**Finding the pressure at which Te2C (Pa-3) reaches a chosen minimum optical phonon frequency**

Using the unnamed code with r2SCAN+D3(BJ), several runs were made to find the pressure at which Te2C (Pa-3) has a minimum optical phonon frequency of 25.4 cm⁻¹, allowing a difference of 0.6 cm⁻¹. Calculations can only be carried out at the following settings: 0, 1.5, 3 and 6 GPa.

The first run, at 0 GPa, gives 17.9 cm⁻¹. Since the first result was too low and it came from the setting at the very end of the range, the search had to move in the only direction left. This led to 3 GPa, which gave 25.6 cm⁻¹. Since this lies within the tolerance, no further runs are needed.